## Searching crystals that contain magnesium for a chosen band gap

Which of 11 crystals that contain magnesium has a band gap of 3.903 eV, within 0.200 eV? We calculate the band gap for one candidate at a time, with HSEsol in VASP 6.6.1. Before these calculations, all structures had been relaxed with PBEsol.

The mean atomic mass is already known for every candidate. The table lists it.

```
candidate,structure,mean atomic mass (u)
Mg2CrWO8,Amm2,34.37
MgCrO4,Cmcm,23.38
Mg3ZnSeS3,Pm-3m,39.18
MgTiO3,R-3,24.03
MgSc2ZnAl2O8,Imm2,25.83
Mg3HgTe2S2,Cm,74.10
MgZnTe2,P-4m2,86.22
MgO,wurtzite,20.15
Mg6AsP3,R-3m,31.37
MgCdC2O6,R-3,25.67
MgScGaC2,P-4m2,32.60
```

Among crystals that contain magnesium, a higher mean atomic mass mostly goes with a smaller band gap. Earlier results show this. It guides our choice.

The first candidate is Mg3ZnSeS3. Its band gap comes out as 1.028 eV.

This lies below the target. So we move to a lower mean atomic mass. MgO has 20.15 u and gives 4.990 eV.

A linear estimate through the two most recent results gives a mean atomic mass of about 25.37 u. Of the candidates still available, MgCdC2O6 lies nearest at 25.67 u, and its result is 5.623 eV.

This goes against our guide. The result for MgCdC2O6 is further from the target. Clearly the mean atomic mass does not decide everything. The search goes on. As the result is above the target, Mg2CrWO8 was chosen next for its higher mean atomic mass (34.37 u). This gives 3.851 eV.

This is the crystal we want. It took four runs to find it.